The aim is to find the pressure at which LaClO (P4/nmm) attains a minimum optical phonon frequency of 118 cm⁻¹ (tolerance 1 cm⁻¹). Calculations with PBEsol in VASP 6.6.1 are used to answer this. Results can be obtained at 0, 1.5, 3 and 4.5 GPa. Intermediate or additional settings are not available.

A first calculation is made at 3 GPa, with the result 124 cm⁻¹. Being too high, the result calls for a second run to establish the direction. At 4.5 GPa, the value is 126 cm⁻¹. The value moved further from the target, so the other side is tried: at 1.5 GPa, the value is 122 cm⁻¹. The change was in the right direction but insufficient. Continuing to 0 GPa yields 115 cm⁻¹. No available setting meets the tolerance. The target of 118 cm⁻¹ lies between the results for 0 GPa and 1.5 GPa, which are neighbouring settings, yet neither result is close enough. The nearest is 0 GPa, with 115 cm⁻¹. Linear interpolation between the two results reaches the target at about 0.6 GPa.

For reference, every run from the preceding account is given below in the sequence in which it was made.

| pressure (GPa) | min. optical phonon at Γ (cm⁻¹) |
|---|---|
| 3 | 124 |
| 4.5 | 126 |
| 1.5 | 122 |
| 0 | 115 |